**Determination of the thickness of a film with (10-10) faces that gives AlN (wurtzite) a prescribed electron affinity**

This entry determines the thickness of a film with (10-10) faces at which AlN (wurtzite) attains an electron affinity of 2.93 eV, within a tolerance of 0.01 eV. The calculations use PBE and were run in ABINIT 10.8.3. The available settings are restricted to 8.1, 10.8, 13.5 and 16.3 Å, and no intermediate values can be computed.

The initial run is made at 8.1 Å. It gives 3.11 eV. The search began at a setting at the edge of the range, where the value proved too high. This leaves settings on a single side, of which 10.8 Å comes next. Its result is 3.02 eV.

The direction was right, the distance too small. A run at 13.5 Å, beyond the last setting, gives 2.96 eV. Although the change moved toward the target, it fell short, so the search proceeds further, to 16.3 Å. The result there is 2.92 eV. The result is thus close enough to the target, and the search is complete after four runs.